This section determines the pressure for which Zr3N4 (I-43d) attains a density of 7.41 g/cm³, to within 0.02 g/cm³, using PBEsol calculations in the unnamed code. Runs can be carried out only at -2, -1, 0, 0.3, 1.5, 5, 7.5 and 10 GPa, so the answer has to be found among these settings.

The initial run is made at -1 GPa and gives 7.24 g/cm³.

So far the value is too low. Since pressure raises the density, the next setting should lie on the side that corrects this, and 5 GPa was chosen. It gave 7.41 g/cm³. The value now agrees with the target of 7.41 g/cm³ within the tolerance, and the search is complete after two runs.